The aim is to find, among 11 crystals that contain phosphorus, a crystal whose density is 4.0 g/cm³ within 0.1 g/cm³. Each candidate is calculated in turn with r2SCAN in VASP. The mean atomic mass is available for all candidates and appears in the following table.

```json
[
  {"candidate": "Sc4Cu2AsPSe4", "structure": "C222", "mean atomic mass (u)": 60.72},
  {"candidate": "SrP2", "structure": "I4/mmm", "mean atomic mass (u)": 49.86},
  {"candidate": "GaIn5As3P3", "structure": "P3m1", "mean atomic mass (u)": 80.13},
  {"candidate": "La2Pd4AsP3", "structure": "Amm2", "mean atomic mass (u)": 87.13},
  {"candidate": "KIn2PC", "structure": "P4mm", "mean atomic mass (u)": 62.34},
  {"candidate": "Al5P4N", "structure": "Imm2", "mean atomic mass (u)": 27.28},
  {"candidate": "Ga4InSb4P", "structure": "I-4", "mean atomic mass (u)": 91.17},
  {"candidate": "Al4SbP3", "structure": "Cm", "mean atomic mass (u)": 40.33},
  {"candidate": "Cs2AuPBr6", "structure": "P4/mmm", "mean atomic mass (u)": 97.32},
  {"candidate": "BiP3Te4Se2", "structure": "Imm2", "mean atomic mass (u)": 97.02},
  {"candidate": "Al5BP3N3", "structure": "Cm", "mean atomic mass (u)": 23.39}
]
```

The choice of candidates is guided by earlier results for crystals that contain phosphorus. In these, the density is mostly higher when the mean atomic mass is higher.

1. For Al5BP3N3, the first candidate, the density is 2.8 g/cm³.
2. Since the value is too low, SrP2 is taken next for its higher mean atomic mass of 49.86 u. The result is 3.3 g/cm³.
3. A straight line through the last two results puts the target at a mean atomic mass of about 86.92 u. Of the remaining candidates, La2Pd4AsP3 comes nearest, with 87.13 u. It gives 8.0 g/cm³.
4. From a straight line through the last two results, the target lies at a mean atomic mass of about 55.41 u. The next candidate is Sc4Cu2AsPSe4, with 60.72 u. Its result is 4.0 g/cm³.

The crystal therefore meets the target. No further candidates were examined.